## Search among crystals that contain vanadium for a crystal with the wanted formation energy

This search looks for a crystal with a formation energy of -1.314 eV/atom, within 0.050 eV/atom, among 11 crystals that contain vanadium. Each candidate in turn gets a SevenNet-l3i5 calculation in SevenNet. From earlier calculations, the volume per atom of every candidate is already known:

| candidate | volume per atom (Å³) |
|---|---|
| HfV2MoN4 (P2/m) | 9.971 |
| VCr4CuS8 (F-43m) | 17.783 |
| VSi3 (Pm-3n) | 13.760 |
| TaNbV2P4 (Cm) | 14.938 |
| BaVBi2 (I4/mmm) | 33.220 |
| Ti6VSiC4 (P-6m2) | 12.261 |
| TiVN2 (Pmm2) | 9.230 |
| NbVWSi6 (P2) | 13.779 |
| Sc2V2CuIr (P4/mmm) | 16.363 |
| LuVMo2 (P2/m) | 17.350 |
| Ti4VCN4 (R3m) | 9.556 |

Earlier results for crystals that contain vanadium show that those with a larger volume per atom mostly have a higher formation energy. This guides the choice of the next candidate.

The first candidate is TaNbV2P4, with a formation energy of -0.833 eV/atom. This is too high, so the next candidate has a smaller volume per atom: TiVN2, at 9.230 Å³. It gives -1.324 eV/atom. The search therefore ends with this crystal as the one sought.